# Setting the minimum direct gap of Mg2SnF6 (P-62m) by variation of strain along [0001] under uniaxial stress

Task: find the strain along [0001] under uniaxial stress at which Mg2SnF6 (P-62m) has a minimum direct gap of 3.952 eV (tolerance 0.006 eV). Calculations are run with LDA in SIESTA. Only the settings -1, -0.5, 0, +0.5 and +1 % are available for calculation.

Run 1, at 0 %: 3.987 eV. Above target. To learn the direction, +0.5 % is tried next: 4.019 eV. The linear estimate is about -0.55 %. Nearest setting: -0.5 %. Result: 3.955 eV. The value is within the tolerance, and the search was stopped here, after three runs.